Value of the thickness of a film with (10-10) faces for a chosen mean nearest-neighbour distance in Sc (hcp)

At which thickness of a film with (10-10) faces does the mean nearest-neighbour distance of Sc (hcp) reach 3.167 Å, within 0.002 Å? PBE calculations in CP2K 2026.2 answer this. Calculations are available only at the following settings: 8.6, 11.5, 14.4 and 17.2 Å.

The first run, at 8.6 Å, gives 3.135 Å. Since the first run sat at the edge of the available settings and fell short, the next run uses 11.5 Å from the remaining side. The result is 3.150 Å. Moving further in the same direction, the run at 17.2 Å gives 3.173 Å. Between 11.5 Å and 17.2 Å the target is crossed, so 14.4 Å is tried next, with a result of 3.166 Å. The target of 3.167 Å is thus met within the tolerance, and the search stops here.